### Finding a target band gap among crystals that contain lead

Which of the 13 crystals that contain lead reaches a band gap of 4.61 eV, within 0.10 eV? The candidates are calculated in turn with PBEsol, using GPAW 26.7.0. The following table gives the formation energy of the candidates, as obtained in earlier calculations.

| candidate | formation energy (eV/atom) |
|---|---|
| KPbBr3 (Amm2) | −1.35 |
| Cs2SnPbBr3Cl3 (Pmmm) | −1.45 |
| Ca2PbF6 (P-3m1) | −3.38 |
| Ti2SnPb3O9 (Pm) | −2.06 |
| PtPb3TeSe3 (P4/mmm) | −0.19 |
| Rb2CdPbBr6 (P4/mmm) | −1.33 |
| PbSeO3 (P2_1/m) | −1.06 |
| Hf3Fe3GePb2 (P-6) | −0.13 |
| Lu2Pd2Pb (P4/mbm) | −0.82 |
| CdPbSeS (P3m1) | −0.42 |
| GePbSeS (Pmc2_1) | −0.41 |
| Si4Ge3SnPbC3 (Cm) | 0.53 |
| Cs2PbSe3 (C2/m) | −0.76 |

Among crystals that contain lead, a higher formation energy has mostly been found together with a smaller band gap in earlier results. The search makes use of this.

We begin with Ti2SnPb3O9, which gives 2.17 eV. Too low. We move to a lower formation energy and take Ca2PbF6, whose formation energy is −3.38 eV/atom. The result is 4.60 eV. The result falls within the tolerance, and the search among the crystals stops here after two runs.